# Setting the mean nearest-neighbour distance of Cu7AgO4 (P2/m) by varying the biaxial strain in the (010) plane

The aim here is to find the biaxial strain in the (010) plane at which the mean nearest-neighbour distance of Cu7AgO4 (P2/m) comes to 1.866 Å, within 0.001 Å. Each step is a PET-OMAD-S calculation run in UPET 0.3.1. Since calculations could be done at -0.75, 0, +0.75 and +1.5 % only, the question must be answered among these values.

The search opens with a run at −0.75 %, which gives 1.856 Å. 0 % is the next choice: the value is too low, and stretching a crystal usually moves its atoms apart. It yields 1.859 Å. A linear estimate based on the last two results gives about +1.75 %. The closest setting available is +1.5 %, and there the result is 1.867 Å. The result is therefore acceptable and no further runs are needed.